Which biaxial strain in the (001) plane gives C (diamond) the c-axis lattice thermal conductivity at 300 K we want?

Using PBEsol in GPAW, we search for the biaxial strain in the (001) plane at which the c-axis lattice thermal conductivity at 300 K of C (diamond) equals 2533 W/(m K) within 40 W/(m K). The settings you can choose from are -2, -1, +1 and +2 %, and nothing in between can be run.

At −2 %, the first calculation gives 2764 W/(m K). Our first run sat at the end of the range of settings, and its value came out too high. Only settings on one side remain, so we try −1 % next, which gives 2557 W/(m K). That is close enough to the target of 2533 W/(m K), and we stop after two runs.